Which of 12 crystals of two elements has a density of 3.7 g/cm³, within 0.3 g/cm³? The density is calculated with PBEsol in GPAW, one candidate at a time.

For all candidates, the mean atomic mass is known in advance:

\begin{tabular}{lrr}
\hline
candidate & structure & mean atomic mass (u) \\
\hline
Ni2Pd & P-3m1 & 74.60 \\
AgAu & P4/mmm & 152.42 \\
CoNi2 & CdI2 type & 58.77 \\
SiSn & wurtzite & 73.40 \\
ScCd4 & I4/m & 98.92 \\
Zn3P2 & Pn-3m & 51.62 \\
PdGe & I-4m2 & 89.53 \\
SnF3 & Fm-3m & 43.93 \\
Li3Zn & Fm-3m & 21.55 \\
LaTe & rock salt & 133.25 \\
Rb2Se3 & Cmc2\_1 & 81.57 \\
ZrS & rock salt & 61.64 \\
\hline
\end{tabular}

For crystals of two elements, earlier results indicate that the density is mostly higher where the mean atomic mass is higher. The choice of candidates follows this.

For the first candidate, ScCd4, the density comes out as 8.0 g/cm³. This lies above the target. With its lower mean atomic mass of 51.62 u, Zn3P2 is calculated next and gives 4.8 g/cm³. A linear estimate from the last two results places the target near a mean atomic mass of 35.36 u. The closest remaining candidate is SnF3, at 43.93 u, with 3.6 g/cm³. With a result inside the tolerance, this is the crystal sought, found after three runs.